The search asks which of 10 crystals of three elements has a minimum direct gap of 1.3 eV, within 0.1 eV. The minimum direct gap is calculated with RPBE in VASP, one candidate at a time. The crystal structures used here had already been relaxed with LDA before these calculations were run.

The following table lists the candidates together with their mean atomic masses, which were available beforehand.

| candidate | structure | mean atomic mass (u) |
|---|---|---|
| ZrWO5 | I4mm | 51 |
| Mg8SeS7 | P3m1 | 31 |
| Y2CdSe4 | spinel | 87 |
| Cd8SeS7 | P3m1 | 75 |
| Ga2InAs3 | Imm2 | 80 |
| Pb5SeS4 | I4/mmm | 124 |
| WPbO4 | I4_1/a | 76 |
| Zn8SeS7 | P3m1 | 52 |
| WSnO5 | I4mm | 55 |
| HfWO5 | I4mm | 63 |

In earlier results for crystals of three elements, a smaller minimum direct gap mostly appears together with a higher mean atomic mass, and the search used this relation to decide which candidates to calculate.

A first calculation, for Y2CdSe4, returns 0.6 eV. The value falls short, so Cd8SeS7 is calculated next, as its mean atomic mass of 75 u is lower. This gives 1.1 eV. Since the value lies below the target, the search moves to a lower mean atomic mass and takes HfWO5 (63 u), which yields 1.7 eV. The search ended after three runs without a match. Taken together, the results so far and the rule that guided the search point to a crystal with a mean atomic mass between 63 u and 75 u, but none of the untried candidates falls in that range. The closest result was that of Cd8SeS7, at 1.1 eV.